On locating a prescribed density among crystals of space group Cmce

The following question is considered: which of 9 crystals of space group Cmce has a density of 4.2 g/cm³, within 0.3 g/cm³? The density is obtained with PBEsol in VASP, one candidate after another. Values of the mean atomic mass, known beforehand for every candidate, are collected in the following table.

```
candidate	mean atomic mass (u)
Ru	101.07
LaSb2	127.48
Na	22.99
Br	79.90
Mn	54.94
Li	6.94
Cr	52.00
Mg	24.30
K	39.10
```

Among crystals of space group Cmce, earlier results indicate that the density is mostly higher where the mean atomic mass is higher. The candidates are selected with this in mind.

The search begins with Ru, and its density is found to be 11.8 g/cm³. To lower the result, a crystal with a lower mean atomic mass is required, and Mg, with 24.30 u, is selected. It gives 1.7 g/cm³. A straight line through the last two results places the target at a mean atomic mass of about 43.30 u. Of the candidates left, K comes nearest, with 39.10 u, and it gives 0.9 g/cm³. The result obtained for K does not follow the expected trend and moves away from the target. Hence the mean atomic mass is not all that counts, and additional candidates are calculated. A crystal with a higher mean atomic mass is needed because the last value is too low. The choice falls on Br (mean atomic mass 79.90 u), which gives 4.3 g/cm³. This crystal meets the target of 4.2 g/cm³ within the tolerance and is thus the one that was sought. The search required four runs.